Biaxial strain in the (100) plane needed for a given band gap of Sc2Ge2O7 (C2/m)

The question is at which biaxial strain in the (100) plane the band gap of Sc2Ge2O7 (C2/m) reaches 4.26 eV, within 0.02 eV. Calculations with PBEsol in SIESTA 5.4.2 answer it. Geometries were taken from an HSE06 relaxation done beforehand. Runs are available only at -1.5, -0.75, 0, +0.75 and +1.5 %.

At 0 %, the first run gives 4.37 eV. This is above the target. A second run at +1.5 % is needed to see the trend. It gives 4.15 eV. From a straight line through the last two runs, the target lies at about +0.75 %. At +0.75 %, the nearest setting, the result is 4.26 eV. This is within the tolerance of the target, so the search stops.